At which pressure does the density of Al2Ru (I4/mmm) reach 6.238 g/cm³, within 0.020 g/cm³? I answer this with PBEsol calculations in SIESTA 5.4.2. Runs are available at 0, 4, 8 and 12 GPa and at no other settings.

The first run, at 4 GPa, gives 6.362 g/cm³. My current result is too high, and pressure raises the density. I therefore chose 0 GPa and obtained 6.229 g/cm³. That is within the tolerance, so the search ends here.